Our target is a minimum direct gap of 0.769 eV for GaInN2 (R-3m), within 0.008 eV, and the setting to vary is the biaxial strain in the (0001) plane. Each run is a PBE+D3(BJ) calculation in CP2K 2026.2. The crystal structures had already been relaxed with PBEsol before these calculations were made. The choice is limited, as the calculations can be carried out only at -3, -2, -1 and 0 %.

A first calculation at 0 % comes out at 0.619 eV. The search began at an extreme setting, and the result came out too low. That leaves settings on one side only. Trying -1 % next gives 0.673 eV. On a straight line through the last two points, the target falls at about -2.8 %. The closest setting we can use is -3 %, and it yields 0.774 eV. Close enough to the target of 0.769 eV, that result ends the search.